Finding the strain along [001] under uniaxial stress that gives Ni3Cu3Sn2 (Pm) a chosen volume per atom

At which strain along [001] under uniaxial stress does the volume per atom of Ni3Cu3Sn2 (Pm) reach 13.11 Å³, within 0.01 Å³? We answer this with PBEsol calculations in VASP. Our calculations admit no settings other than -1.5, -0.75, 0, +0.75 and +1.5 %.

We begin at 0 % and obtain 13.04 Å³. The value so far is too low. Since stretching a crystal usually gives it more volume, the next run moves to +1.5 %, which gives 13.11 Å³. The result is close enough to the target of 13.11 Å³, so no further run is needed.